The search covers 13 sheets that contain tin, with a minimum direct gap of 3.425 eV, within 0.070 eV, as the aim. One candidate at a time is calculated with rVV10 in the unnamed code.

The following table gives, for each candidate, the mean nearest-neighbour distance obtained in earlier calculations.

| candidate | form | mean nearest-neighbour distance (Å) |
|---|---|---|
| SnO | 3 layers | 2.1633 |
| SnBiSbTe4 | parallel, Te over Bi | 3.1340 |
| HfSn3S8 | single layer | 2.6015 |
| Ge3SnI8 | 2 layers | 3.0819 |
| Sn3TeSe8 | single layer | 2.7828 |
| SnTe | 3 layers | 2.9942 |
| GeSnBi4Te8 | 2 layers | 3.1009 |
| GeSnSb4Se8 | single layer | 2.8552 |
| FeSn2C6N6 | single layer | 1.3569 |
| SnAs2Te2Se2 | single layer | 2.8435 |
| CdSnSeS | 2 layers | 2.6396 |
| GeSnI2Br2 | single layer | 2.9770 |
| ZrSnS4 | 2 layers | 2.5891 |

Earlier results for sheets that contain tin show that those with a larger mean nearest-neighbour distance mostly have a smaller minimum direct gap. The choice of candidate follows this rule.

The search starts with SnTe, which gives 0.560 eV.

This result is too low, so a crystal with a smaller mean nearest-neighbour distance is taken next: FeSn2C6N6, with a mean nearest-neighbour distance of 1.3569 Å. It gives 3.428 eV.

This crystal is therefore the one sought, found after two runs.